The aim is to find the pressure at which the mean nearest-neighbour distance of SnPbTeSe (R3m) reaches 3.026 Å, within 0.003 Å. Calculations with PBEsol in VASP answer this. Runs were possible only at the settings 0, 1, 2 and 3 GPa.

Run one is at 0 GPa, with a result of 3.046 Å.

The result so far is too high. It is known that pressure usually brings the atoms closer together. The next run therefore uses 1 GPa. It gives 3.026 Å. The tolerance is met, and the search stops after two runs.